Crystals that contain cobalt: search for a crystal with the required volume per atom

The task was to find which of 10 crystals that contain cobalt has a volume per atom of 12.13 Å³, within 0.30 Å³. The volume per atom was calculated for one candidate at a time with LDA in the unnamed code. For all candidates, the mean atomic mass was available beforehand, as listed below.

```json
[
  {"candidate": "BeCo", "structure": "CsCl type", "mean atomic mass (u)": 33.97},
  {"candidate": "FeCo", "structure": "CsCl type", "mean atomic mass (u)": 57.39},
  {"candidate": "TiCo3", "structure": "Cu3Au type", "mean atomic mass (u)": 56.17},
  {"candidate": "AlCo", "structure": "CsCl type", "mean atomic mass (u)": 42.96},
  {"candidate": "CoSn", "structure": "P6/mmm", "mean atomic mass (u)": 88.82},
  {"candidate": "YCo2Ge2", "structure": "I4/mmm", "mean atomic mass (u)": 70.41},
  {"candidate": "ScCo3B2", "structure": "P6/mmm", "mean atomic mass (u)": 40.56},
  {"candidate": "CoGe", "structure": "C2/m", "mean atomic mass (u)": 65.78},
  {"candidate": "CoO", "structure": "R-3m", "mean atomic mass (u)": 37.47},
  {"candidate": "GaCo", "structure": "CsCl type", "mean atomic mass (u)": 64.33}
]
```

For crystals that contain cobalt, earlier results indicated that the volume per atom was mostly larger where the mean atomic mass was higher. The search made use of this. The search started with FeCo, which gave 10.56 Å³. Since the value fell short of the target, CoGe was chosen for its higher mean atomic mass of 65.78 u. The result was 12.48 Å³. The last two results, joined by a straight line, indicated a mean atomic mass of roughly 64.25 u. The next candidate was GaCo (64.33 u), giving 11.09 Å³. Result: no crystal found. The rule used for the search, together with the results obtained, indicated a mean atomic mass between 64.33 u and 65.78 u. None of the candidates not yet tried lay within those limits. The closest was CoGe, at 12.48 Å³. In total, three runs were made.